Ionisation energy screening of films with (001) faces that contain oxygen against a target value

Which of 12 films with (001) faces that contain oxygen has an ionisation energy of 7.104 eV, within 0.200 eV? To answer this, candidates are calculated one after another using r2SCAN in VASP.

The mean nearest-neighbour distance of each candidate is known from earlier calculations and is listed below.

```
candidate     crystal structure    film  mean nearest-neighbour distance (Å)
LaNbO4(001)              I4_1/a   5.9 Å                                 1.94
BaO2(001)                I4/mmm   6.8 Å                                 1.88
Sr2PdO3(001)               Immm   6.4 Å                                 2.21
SiGeO4(001)             P-42_1m  11.2 Å                                 1.79
ScTaO4(001)                P2_1  15.4 Å                                 2.00
BaGeO3(001)          P2_12_12_1  19.3 Å                                 1.93
YNbO4(001)                 P2/c   5.3 Å                                 1.92
CaTiO3(001)                Pnma   5.3 Å                                 1.94
BaO(001)              rock salt   8.4 Å                                 2.71
In2O3(001)                 C2/m   6.6 Å                                 2.15
KTcO4(001)               I4_1/a   6.3 Å                                 1.89
BeO(001)               P4_2/mnm  13.4 Å                                 1.59
```

The choice is guided by earlier results for films with (001) faces that contain oxygen, in which a larger mean nearest-neighbour distance usually accompanies a lower ionisation energy.

The first candidate is BaO(001), whose ionisation energy comes out at 3.212 eV. This is too low, so a crystal with a smaller mean nearest-neighbour distance comes next: In2O3(001), whose mean nearest-neighbour distance is 2.15 Å. It gives 6.874 eV. With the value below the target, a candidate with a smaller mean nearest-neighbour distance is needed, and LaNbO4(001) (1.94 Å) gives 7.047 eV. The result is within tolerance of the target, which identifies this as the crystal sought.